**Finding the biaxial strain in the (001) plane that gives BaMoP2O8 (C2/m) its wanted density**

This search asks at which biaxial strain in the (001) plane BaMoP2O8 (C2/m) reaches a density of 3.921 g/cm³, within 0.007 g/cm³. UPET with PET-OMat-S supplies the values. The available runs use -1, 0, +1 and +2 %, and nothing lies in between.

The search begins at -1 %, which gives 3.974 g/cm³.

So far the value is too high. We know that stretching a crystal usually lowers its density. This points to 0 % as the next setting, and it yields 3.925 g/cm³. With 3.925 g/cm³ at 0 %, the result lies close enough to 3.921 g/cm³, and the search ends after two runs.